The lattice parameter a of Sc2InN3 (P-3m1) depends on the pressure. We look for the pressure at which it equals 3.2225 Å, within 0.0010 Å. All runs use MS2 in VASP. The allowed settings are 0, 1.5, 3 and 4.5 GPa, and no others.

At 0 GPa, the calculation gives 3.2378 Å. The value so far is too high. We know that pressure usually shortens the lattice parameters. This tells us which side to search. The next setting is 3 GPa, and it gives 3.2220 Å. This lies within the tolerance, so we are done.